The bulk modulus of 15 crystals that contain aluminium is calculated one candidate at a time, with PBE in the unnamed plane-wave code, until one comes within 7.0 GPa of 210.0 GPa. For each candidate, the formation energy has been determined in earlier calculations:

| candidate | formation energy (eV/atom) |
|---|---|
| YScAlN3 (Cc) | −1.4911 |
| TiAlIr2 (P4/mmm) | −0.8994 |
| InAlSb2 (R3m) | −0.1311 |
| AlGa5N6 (Cm) | −0.5956 |
| NbAlPb2O6 (I4mm) | −2.1211 |
| Al6Sb3AsP2 (P31m) | −0.3056 |
| YScAl2O6 (P2_1/c) | −3.0726 |
| Al4CoAg (R-3m) | −0.1850 |
| HfNbAlC (P-3m1) | −0.6427 |
| AlBiO3 (cubic perovskite) | −1.9773 |
| AlIn2As2N (Imm2) | −0.1325 |
| AlFe3Co4 (Im-3m) | −0.1923 |
| Mn2AlGa (Pmmm) | −0.2094 |
| Al2O3 (R-3c) | −2.9821 |
| Al2MoO6 (P4_2/mnm) | −2.4587 |

Previous results for crystals that contain aluminium show formation energy and bulk modulus varying in opposite directions in most cases, those with a higher formation energy having a lower bulk modulus. This was used to direct the search. For the first candidate, Mn2AlGa, the bulk modulus comes out as 131.2 GPa. To raise the result, a candidate with a lower formation energy is selected: AlBiO3 (−1.9773 eV/atom), giving 187.6 GPa. A linear estimate from the last two results places the target near a formation energy of −2.6794 eV/atom. The closest remaining candidate is Al2MoO6 (−2.4587 eV/atom), which gives 207.4 GPa. Its value lies within the tolerance, and it is thus the crystal sought.